## Solution: choosing the thickness of a film with (11-20) faces that gives AlInSbAs (P3m1) its wanted minimum direct gap

The task is to find the thickness of a film with (11-20) faces at which AlInSbAs (P3m1) has a minimum direct gap of 1.7 eV, within 0.1 eV. The runs use PBEsol in the unnamed plane-wave code. Results can be obtained for 4.3, 8.6, 13 and 17.3 Å, and for no other settings.

A first calculation at 17.3 Å yields 0.6 eV.
Result of the first run: too low, at an extreme setting. That leaves the settings on one side only. Next: 8.6 Å, which gives 1.2 eV.
Right direction, too short a step: 4.3 Å is tried next and gives 1.7 eV.
Since this lies within the tolerance of the target value, no further runs are needed.